# Finding the strain along [1-100] under uniaxial stress that gives Sc4CdPb (P-6m2) a chosen volume per atom

This page records a search for the strain along [1-100] under uniaxial stress at which the volume per atom of Sc4CdPb (P-6m2) comes to 22.47 Å³, with a tolerance of 0.02 Å³. All runs use PBEsol in VASP. Only the settings 0, +1, +2 and +3 % are available for runs.

The search begins with a run at 0 %, giving 22.42 Å³.

As stretching a crystal usually gives it more volume, and the result so far is too low, +1 % is tried next. It yields 22.50 Å³. The target of 22.47 Å³ sits between the values for the adjacent settings 0 % and +1 %, and neither lies within the tolerance. The search therefore stops with no setting found. The best of the two is +1 %, at 22.50 Å³, and linear interpolation suggests the target would be reached at about +0.6 %.